### Screening crystals that contain tellurium by transverse speed of sound

To find which of 11 crystals that contain tellurium reaches a transverse speed of sound of 1.534 km/s within 0.050 km/s, calculations with MACE-MPA-0 in MACE are made candidate by candidate.

Earlier calculations provide the mean nearest-neighbour distance for every candidate, as collected in the following table.

| candidate | mean nearest-neighbour distance (Å) |
|---|---|
| Ca2AlAgTe4 (I-42m) | 2.8017 |
| Zn3Te2S (I-4m2) | 2.5525 |
| Mg6TeSe3S2 (P3m1) | 2.5595 |
| AgInTe2 (P-4m2) | 2.8197 |
| In2CdTe2Se2 (Ama2) | 2.6987 |
| MgTeO4 (Cmcm) | 1.8753 |
| GaInAg2TeSe3 (P1) | 2.5690 |
| PdPt3Te3Se5 (R3) | 2.6258 |
| Cd4Te3Se (P-43m) | 2.7801 |
| Mg3CdTe3S (Pmm2) | 2.6749 |
| Ge4TeS3 (Pm-3m) | 2.8047 |

Among crystals that contain tellurium, a larger mean nearest-neighbour distance has mostly gone with a lower transverse speed of sound in earlier results, and this guides the search.

For MgTeO4, the first candidate, the result is 2.795 km/s. Too high a result calls for a larger mean nearest-neighbour distance, and Zn3Te2S, with 2.5525 Å, gives 2.048 km/s. That is too high, so a crystal with a larger mean nearest-neighbour distance comes next: AgInTe2, whose mean nearest-neighbour distance is 2.8197 Å. It gives 1.356 km/s. A straight line through the last two results puts the target at a mean nearest-neighbour distance of about 2.7510 Å. Of those left, Cd4Te3Se comes nearest (2.7801 Å), and it gives 1.482 km/s. Next, because the value is too low, comes In2CdTe2Se2, whose mean nearest-neighbour distance of 2.6987 Å is smaller. Its result is 1.528 km/s. The crystal thus meets the target within the tolerance, and the search ended.